Using VASP with TM, we screen 13 crystals of two elements one by one for a minimum direct gap of 2.220 eV within 0.100 eV. The mean atomic mass, already known, is listed for each candidate:

```
candidate          mean atomic mass (u)
GeO2 (P3_121)                     34.88
ZnS (zinc blende)                 48.72
SiC (wurtzite)                    20.05
Ta2O5 (C2/c)                      63.13
MgO (wurtzite)                    20.15
AlP (zinc blende)                 28.98
BiO2 (C2/c)                       80.33
YN (rock salt)                    51.46
MgTe (R3m)                        75.95
MgS (wurtzite)                    28.18
MgO (P4_2/mnm)                    20.15
CaO (rock salt)                   28.04
ZnO (rock salt)                   40.69
```

Earlier results show that crystals of two elements with a higher mean atomic mass mostly have a smaller minimum direct gap. The selection follows this trend.

First, MgS is calculated: 3.693 eV. Since the value lies above the target, we turn to YN, whose mean atomic mass is higher at 51.46 u. It gives 0.616 eV. Joining the last two results by a straight line gives a mean atomic mass of about 39.32 u for the target. ZnO, with 40.69 u, is nearest and gives 2.157 eV. With this result, the crystal matching 2.220 eV is found.